### Search over strain along [110] under uniaxial stress for a prescribed density of Hf2TiC2N (I4mm)

Objective: find the strain along [110] under uniaxial stress at which the density of Hf2TiC2N (I4mm) reaches 10.820 g/cm³ within 0.010 g/cm³. Each run is a MACE-MPA-0 calculation in MACE 0.3.16. Runs are available only at the following settings: -4.5, -3, -1.5 and 0 %.

Starting at 0 %, the result is 10.618 g/cm³.

As stretching a crystal usually lowers its density, a value that is too low indicates on which side to continue. The next run uses −3 % and yields 10.819 g/cm³.

At −3 %, with 10.819 g/cm³, the condition is fulfilled, and the search ends after two runs.